This workflow looks for the pressure that brings the density of GaInP2 (R3m) to 4.648 g/cm³, with a tolerance of 0.020 g/cm³. The calculations use PBEsol in VASP 6.6.1. Runs are available only at the following settings: 0, 1.5, 3 and 4.5 GPa.

The search starts at 0 GPa, where the result is 4.507 g/cm³. The next setting follows from the fact that pressure raises the density. Since the value so far is too low, the run is made at 1.5 GPa, and the result is 4.596 g/cm³. A straight line through the last two runs reaches the target at about 2.4 GPa. The nearest available setting is 3 GPa, which gives 4.680 g/cm³. Since 1.5 GPa and 3 GPa are neighbours among the available settings and their results bracket 4.648 g/cm³ without either being within the tolerance, no setting satisfies the search. The best available is 3 GPa, at 4.680 g/cm³. Linear interpolation gives about 2.4 GPa for the target.